Among 14 crystals of space group I-42m, I wanted one with a formation energy of -0.41 eV/atom, to within 0.10 eV/atom. The formation energy was calculated with r2SCAN in VASP 6.6.1 for one candidate at a time. I collected the mean nearest-neighbour distance of the candidates from earlier calculations in this table:

| candidate | mean nearest-neighbour distance (Å) |
|---|---|
| Au3PTe4 | 2.6353 |
| ScTi2AuO6 | 2.0399 |
| Cu3BiO4 | 2.0411 |
| ZnAg2PbS4 | 2.4202 |
| Al3InSb4 | 2.6943 |
| Li3VO4 | 1.8106 |
| Be3HgO4 | 1.7557 |
| LaLuGa2O6 | 2.0438 |
| ZrTi2GeO8 | 1.8672 |
| In2CdGeAs4 | 2.5228 |
| Zn4Te3Se | 2.5411 |
| Ga4As3P | 2.4024 |
| Mg2AlCuS4 | 2.3163 |
| Li3NbO4 | 1.8995 |

Earlier results for crystals of space group I-42m show that those with a larger mean nearest-neighbour distance mostly have a higher formation energy. I used this to guide the choice. The first candidate is Au3PTe4, and its formation energy comes out as 0.06 eV/atom. That is too high, so next is a crystal with a smaller mean nearest-neighbour distance: In2CdGeAs4, with 2.5228 Å. It gives -0.27 eV/atom. From a linear estimate over the last two runs, the mean nearest-neighbour distance should be about 2.4751 Å. The closest remaining candidate is ZnAg2PbS4 at 2.4202 Å, which gives -0.36 eV/atom. With -0.36 eV/atom, ZnAg2PbS4 reaches the target of -0.41 eV/atom. I needed three runs.